Here we search among 16 crystals of space group I4/mcm for a maximum zone-centre phonon frequency without LO shift of 190 cm⁻¹. A result within 10 cm⁻¹ counts as a match. We calculate the candidates one after another with PET-OMAD-S in UPET.

Here are the candidates together with their volumes per atom, taken from earlier calculations.

```
candidate	volume per atom (Å³)
InAgSe2	22.5
Ti2Ir	16.4
ZnGeTe2	24.2
Al2Cu	14.5
Ta2Si	15.8
InSe	26.4
Ta2Rh	16.6
KBrF4	17.8
Sc2Ir	19.5
InTe	30.6
InS	24.0
NaPdPSe4	25.7
KAuF4	17.2
MgPbS2	21.1
Hf2Si	18.2
Ni2B	8.5
```

Earlier results for crystals of space group I4/mcm show that those with a larger volume per atom mostly have a lower maximum zone-centre phonon frequency without LO shift. We can use this to guide our choice among the candidates.

To begin, we calculate Sc2Ir and obtain a maximum zone-centre phonon frequency without LO shift of 237 cm⁻¹. The result is above the target. Moving to a larger volume per atom leads to MgPbS2, whose volume per atom is 21.1 Å³. The calculation gives 349 cm⁻¹. The result for MgPbS2 does not follow the rule of thumb and moves away from the target. So we should not rely on the volume per atom alone. The search continues. Since the value exceeds the target, the next candidate should have a larger volume per atom. The calculation for InSe, whose volume per atom is 26.4 Å³, gives 230 cm⁻¹. If we draw a straight line through the last two results, it reaches the target at a volume per atom of roughly 28.2 Å³. The closest remaining candidate is InTe (30.6 Å³), which gives 182 cm⁻¹. That is within the tolerance, which means we have found the crystal we wanted.